Finding the biaxial strain in its plane that gives GeSnS3 (single layer) a chosen minimum direct gap

This section looks for the biaxial strain in its plane that gives GeSnS3 (single layer) a minimum direct gap of 2.26 eV, allowing a tolerance of 0.02 eV. The calculations were carried out with r2SCAN in GPAW 26.7.0. The calculations were limited to the settings 0, +1, +2 and +3 %. Any answer therefore refers to one of these values rather than to a point in between.

At 0 %, the first calculation gives 2.39 eV. The first run used the setting at one end of the available range, and the value it gave was too high. This meant that only the settings on one side of it were left to try, so the next run used +1 %, which gave 2.37 eV.

Since the last step did not go far enough, the next run was at +2 %, further on. The result is 2.32 eV. The last two runs, joined by a straight line, point to about +3.2 %. At +3 %, the closest setting to that, the value is 2.23 eV. No setting gave a result within the tolerance. The target of 2.26 eV lies between the results for +2 % and +3 %, which are neighbouring settings, but neither is close enough. The nearer of the two is +3 %, with 2.23 eV, and a straight line between the two results reaches the target at about +2.7 %.